This section searches for the share of Pd replaced by Ag at which Co5Pd2 (R-3m) has a lattice parameter c of 15.044 Å, within 0.010 Å. The runs use EAM in LAMMPS 22 Jul 2025. The data set covers 0, 25, 50, 75 and 100 % and no intermediate settings.

The search opens with a run at 50 %, which gives 14.890 Å. One run cannot show the direction, and this one came out too low. The next run, at 75 %, gives 14.964 Å. Moving the same way, only further, the next run is at 100 % and gives 15.039 Å. That result is close enough to 15.044 Å, and the search stops after three runs.